At which biaxial strain in the (001) plane does the volume per atom of ZrNbP (Pnma) reach 17.01 Å³, within 0.06 Å³? Calculations with PET-MAD-S 1.6 in UPET answer this. Calculations are available only at the following settings: -2.4, -1.2, 0, +1.2 and +2.4 %.

Our starting point is 0 %, which gives 17.15 Å³. The value so far is too high. Since stretching a crystal usually gives it more volume, the next setting should lie on the side this indicates, so we try -2.4 %. It gives 16.57 Å³. Since the target falls between the values at -2.4 % and 0 %, we try -1.2 %, which lies between them, and obtain 16.86 Å³. The target of 17.01 Å³ lies between the results for -1.2 % and 0 %, which are neighbouring settings, but neither result is within the tolerance. The closer of the two is 0 %, at 17.15 Å³. A straight line between the two results reaches the target at about -0.6 %.